Target lattice parameter a for Nb4CN (P2_1/m): search over share of Nb replaced by Ta

At which share of Nb replaced by Ta does the lattice parameter a of Nb4CN (P2_1/m) come to 4.9191 Å, within 0.0010 Å? Calculations with r2SCAN in the unnamed code are used to answer this. Calculations are available only at the following settings: 0, 12.5, 62.5, 87.5 and 100 %.

The search starts at 62.5 %, with a result of 4.9078 Å.

The value is too low. One run does not indicate the direction, so a second run follows at 0 %, giving 4.9197 Å.

The run at 0 % gives 4.9197 Å, which meets the target of 4.9191 Å. The search took two runs.